The search runs over 9 crystals of space group P-62m. The target density is 5.5 g/cm³, within 0.3 g/cm³. One candidate at a time gets a PBE calculation in GPAW 26.7.0. The mean atomic mass is available for all candidates. Here are the values:

| candidate | mean atomic mass (u) |
|---|---|
| HfRhGe | 118.01 |
| Cu2PdRh3 | 90.37 |
| K5AgSe3 | 60.03 |
| Ti12Si4BC | 39.42 |
| Rb5AgSe3 | 85.79 |
| Na2ReSe4 | 78.30 |
| Lu3Ga5Ni | 103.58 |
| Hf3P2S3 | 86.70 |
| Cs5AgSe3 | 112.15 |

Earlier results for crystals of space group P-62m show a trend. Those with a higher mean atomic mass mostly have a higher density. We use this to guide the choice.

Take Cu2PdRh3 first. It gives 10.8 g/cm³. Above target. We go to K5AgSe3, with its lower mean atomic mass of 60.03 u, and get 2.6 g/cm³. Use the last two results for a linear estimate. It gives a mean atomic mass near 70.76 u. The best match left is Na2ReSe4, at 78.30 u, which gives 5.6 g/cm³. That result falls inside the tolerance. The search ends here with this crystal, after three runs.